Among 11 crystals of space group P4/mmm that contain nitrogen, we searched for one with a Young's modulus of 223.5 GPa to within 8.0 GPa. Each candidate was calculated in turn with MACE-MPA-0 as implemented in MACE.

The formation energy of each candidate is known from earlier calculations and is listed below.

```
candidate  formation energy (eV/atom)
Mn6Hg2CN                      −0.0194
ZrRuN2                        −0.6381
NbSiCN                        −0.0410
ZrVCN                         −1.0000
Lu2PN                         −1.4103
TiTaCN                        −1.0944
HfGeN2                        −0.5076
NbCrCN                        −0.4492
VFe3N                         −0.1933
LuMgNO                        −2.3035
HfTiN2                        −1.7802
```

Earlier results for crystals of space group P4/mmm that contain nitrogen show that those with a higher formation energy mostly have a lower Young's modulus. This trend guides the choice of candidates.

The first calculation, for Mn6Hg2CN, gave 183.7 GPa. To raise the result, the next candidate needed a lower formation energy. NbCrCN, with −0.4492 eV/atom, gave 275.6 GPa. The last two results define a straight line that reaches the target at a formation energy of about −0.2055 eV/atom. The nearest remaining candidate, VFe3N with −0.1933 eV/atom, gave 227.1 GPa. It is therefore the crystal that was looked for. The search required three runs.